Pressure as a means of setting the change in volume per atom of MgZn2O3 (P-3m1)

Using VASP and PBE, a series of runs was performed on MgZn2O3 (P-3m1) to locate the pressure at which its change in volume per atom equals -3.325 % within 0.200 %. Only the following settings can be computed: 3, 6, 9 and 12 GPa.

The search begins at 12 GPa, where the result is -6.265 %. The value from the first run, taken at an end of the range, was too low. Since the search cannot go further in that direction, it proceeds to 9 GPa, where the value is -4.887 %. According to a straight line through the last two values, the target should be met at roughly 5.6 GPa. The run at 6 GPa, the nearest setting available, gives -3.398 %. As this lies within the tolerance around the target value, -3.325 %, the search stops here after three runs.